**The minimum direct gap of crystals of space group Fm-3m: a search for a wanted value**

The task is to find, among 12 crystals of space group Fm-3m, a crystal with a minimum direct gap of 4.81 eV, within 0.20 eV. We calculate the minimum direct gap for one candidate after another, with PBE0@PBE in GPAW. The crystal structures used here had been relaxed beforehand with PBE.

The table below lists the mean atomic mass of each candidate, which is already known.

| candidate | mean atomic mass (u) |
|---|---|
| Ag2SiF6 | 39.8 |
| HfSnPb2O6 | 80.8 |
| K2SiF6 | 24.5 |
| Cs2NaLaCl6 | 64.0 |
| Ba2LuNbO6 | 63.9 |
| Sr2ZrGeO6 | 43.5 |
| Cs2YAuCl6 | 76.4 |
| Na2YAuCl6 | 54.5 |
| Rb2SiF6 | 34.8 |
| Cs2NaLaF6 | 54.2 |
| Ca2SbPO6 | 32.9 |
| Cs2SiF6 | 45.3 |

In earlier results for crystals of space group Fm-3m, crystals whose mean atomic mass is higher mostly have a minimum direct gap that is smaller. This gives us a reasonable order in which to try the candidates.

For Ca2SbPO6, the first crystal we calculate, the minimum direct gap is 5.08 eV. Since the value is too high, the next candidate should have a higher mean atomic mass. We take Rb2SiF6, with 34.8 u, which gives 9.98 eV. This result for Rb2SiF6 lies further from the target, which the rule of thumb did not predict. So the mean atomic mass is only part of the picture, and we carry on. We are above the target, and a crystal with a higher mean atomic mass comes next: Cs2YAuCl6, at 76.4 u. Its result is 4.64 eV. That matches the target of 4.81 eV, so this is the crystal we wanted, and the search is complete after three runs.